Which of 9 crystals that contain bismuth has a Young's modulus of 20.2 GPa, within a tolerance of 3.0 GPa? To answer this, the Young's modulus of individual candidates is calculated in turn with PET-OMat-S in UPET. The volume per atom of each candidate is known from earlier calculations and is listed in the following table.

| candidate | volume per atom (Å³) |
|---|---|
| Al5In3Bi2Sb4P2 (Cm) | 30.5 |
| CoBi (NiAs type) | 19.0 |
| Au5Bi (R32) | 19.9 |
| K2PbBi3 (R-3m) | 36.9 |
| CsBiO3 (cubic perovskite) | 17.3 |
| La4BiSb3 (Pm-3m) | 35.6 |
| Fe12SnPbBi2 (P-6m2) | 15.1 |
| MgSnBiP (I2_12_12_1) | 31.2 |
| TiNiBi2S6 (R3) | 21.6 |

Earlier results for crystals that contain bismuth show that those with a larger volume per atom mostly have a lower Young's modulus. This tendency guides the choice of candidates here.

As the first candidate, TiNiBi2S6 is calculated, yielding a Young's modulus of 62.3 GPa.

Since the result exceeds the target, the next candidate is chosen with a larger volume per atom. This is Al5In3Bi2Sb4P2, with a volume per atom of 30.5 Å³, and its calculation yields 60.3 GPa.

To lower the result, a candidate with a larger volume per atom is selected, namely K2PbBi3 (36.9 Å³). It yields 19.7 GPa.

As this value is within the tolerance of the target, the search is concluded, and this crystal is the one sought.